Finding the strain along [100] under uniaxial stress at which the transverse strain of TiSi2 (Fddd) is 0.18 %, within 0.03 %, took several LDA calculations in GPAW, which I describe below. Bear in mind that the calculations can be set up at -2.4, -1.2, +1.2 and +2.4 % and at no other settings.

The first setting was +2.4 %, with a result of -0.31 %. Since the value was too low and a crystal that is stretched in one direction usually shrinks across it, the sensible next step was -1.2 %. It gave 0.18 %. Since this lies within the tolerance, the search was complete after two runs.